At which strain along [010] under uniaxial stress does the density of ZrHf3SeS7 (Cm) reach 5.817 g/cm³, within 0.009 g/cm³? Calculations with PET-OMat-S+D3(BJ) in UPET answer this. The available settings are -2.4, -1.2, 0, +1.2 and +2.4 %. No others can be used.

The first run, at 0 %, gives 5.854 g/cm³. The value so far is too high. It is known that stretching a crystal usually lowers its density. The next run therefore used +1.2 % and gave 5.811 g/cm³. The run at +1.2 % gives 5.811 g/cm³, close enough to 5.817 g/cm³. In total, two runs were needed.